### Adjusting biaxial strain in the (0001) plane to reach a target in-plane stress for Ru4Si3Ge (R3)

I want the biaxial strain in the (0001) plane that brings the in-plane stress of Ru4Si3Ge (R3) to −4.8 GPa, within 0.9 GPa, and I find it through PBEsol calculations in the unnamed plane-wave code. Calculations can be run at -2, -1, +1 and +2 %, but not at values in between or beyond these.

At +1 %, the first calculation yields 4.3 GPa. So far the result has been too high. More stretching needs more tensile stress, which is why I chose −1 % for the next run. The result was −4.6 GPa. With that, the target is met and no further runs are needed.